We determine the pressure at which the density of Y2GaInO6 (R3) reaches 6.18 g/cm³ within 0.03 g/cm³, using r2SCAN calculations in VASP 6.6.1. Calculations are available only at the following settings: 0, 4, 8, 12 and 16 GPa.

The first run, at 0 GPa, gives 5.93 g/cm³. The current value is too low. Since pressure raises the density, the next run uses 8 GPa and gives 6.20 g/cm³. With this result inside the tolerance, the search concludes after two runs. An interpolated value of about 7.41 GPa corresponds to exactly 6.18 g/cm³.